Searching crystals that contain lead for a chosen formation energy

We look for the crystal among 12 crystals that contain lead whose formation energy is −0.61 eV/atom, within 0.10 eV/atom, and calculate the formation energy of one candidate at a time with SevenNet-0 in SevenNet 0.13.0.

The known mean atomic mass of the candidates is collected in the following table.

```json
[
  {"candidate": "Cd3PbS4", "structure": "R3m", "mean atomic mass (u)": 84.1},
  {"candidate": "Zn2PbTe2Se", "structure": "Cm", "mean atomic mass (u)": 112.0},
  {"candidate": "SrHf2PbO6", "structure": "P4/mmm", "mean atomic mass (u)": 74.8},
  {"candidate": "BaRu2PbO6", "structure": "P4/mmm", "mean atomic mass (u)": 64.3},
  {"candidate": "LaPb3", "structure": "Cu3Au type", "mean atomic mass (u)": 190.1},
  {"candidate": "K2CuPbCl6", "structure": "Fm-3m", "mean atomic mass (u)": 56.2},
  {"candidate": "HfTi2Pb3O9", "structure": "P4mm", "mean atomic mass (u)": 69.3},
  {"candidate": "Zn2SnPbAs4", "structure": "Ama2", "mean atomic mass (u)": 94.5},
  {"candidate": "Pb2SeS", "structure": "P-4m2", "mean atomic mass (u)": 131.4},
  {"candidate": "TiSnPbC", "structure": "P3m1", "mean atomic mass (u)": 96.4},
  {"candidate": "LaTa3Pb3O12", "structure": "R3m", "mean atomic mass (u)": 78.7},
  {"candidate": "SrHfTiPbO6", "structure": "I-4", "mean atomic mass (u)": 61.7}
]
```

The choice follows a trend from earlier results for crystals that contain lead: those with a higher mean atomic mass mostly have a higher formation energy.

1. The first candidate is Pb2SeS, and its formation energy is −0.43 eV/atom.
2. Too high, so we pick a crystal with a lower mean atomic mass. The choice is TiSnPbC, at 96.4 u, which gives 0.69 eV/atom.
3. Contrary to the rule of thumb, TiSnPbC takes the result further from the target. The mean atomic mass evidently does not decide everything, and we continue. Since the value is too high, the search moves to K2CuPbCl6, whose mean atomic mass is lower at 56.2 u. Its result is −1.33 eV/atom.
4. From the last two results, a linear estimate places the target at a mean atomic mass of about 70.5 u. We choose HfTi2Pb3O9, whose mean atomic mass of 69.3 u is nearest, and obtain −2.43 eV/atom.
5. Against expectation, HfTi2Pb3O9 lands further from the target. The mean atomic mass alone does not govern the result, so we keep searching. To raise the result, the next candidate is Zn2SnPbAs4, whose mean atomic mass of 94.5 u is higher. It gives −0.10 eV/atom.
6. The last two results, joined by a straight line, reach the target at a mean atomic mass of about 89.0 u. Next comes Cd3PbS4, the closest left at 84.1 u, which gives −0.58 eV/atom.

With this result, the search has found the crystal it looks for.